This section searches 11 crystals of space group P3m1 for one whose maximum zone-centre phonon frequency without LO shift equals 295.05 cm⁻¹, allowing a deviation of 10.00 cm⁻¹. Each candidate is calculated separately in UPET with PET-OMAD-S+D3(BJ).

The following table lists the known mean atomic mass of each candidate.

\begin{tabular}{lr}
\hline
candidate & mean atomic mass (u) \\
\hline
Na2Al2Se3S & 46.11 \\
AlGaPN & 35.42 \\
Mg6TeSe3S2 & 47.87 \\
Al4Te2SeS & 59.27 \\
Al2AsP & 39.96 \\
Zn3CdO4 & 46.57 \\
Mg2HgTe2Se & 97.23 \\
Al5InP6 & 36.30 \\
HgCdSe2 & 117.74 \\
AlIn2AsP2 & 65.58 \\
Al4Se3S & 47.11 \\
\hline
\end{tabular}

For crystals of space group P3m1, previous results suggest that the mean atomic mass and the maximum zone-centre phonon frequency without LO shift tend to move in opposite directions: those with a higher mean atomic mass mostly have a lower maximum zone-centre phonon frequency without LO shift. This serves as a guide in the present search.

For HgCdSe2, the first crystal considered, the maximum zone-centre phonon frequency without LO shift comes out as 191.47 cm⁻¹.

The result is below the target, which points to a crystal with a lower mean atomic mass. For AlIn2AsP2, with a mean atomic mass of 65.58 u, the value obtained is 385.01 cm⁻¹.

A straight line through the last two results places the target at a mean atomic mass of about 89.82 u. Of the remaining candidates, Mg2HgTe2Se comes nearest, with 97.23 u, and it gives 297.24 cm⁻¹.

The result matches the target of 295.05 cm⁻¹ within the tolerance, so this crystal is identified as the one sought.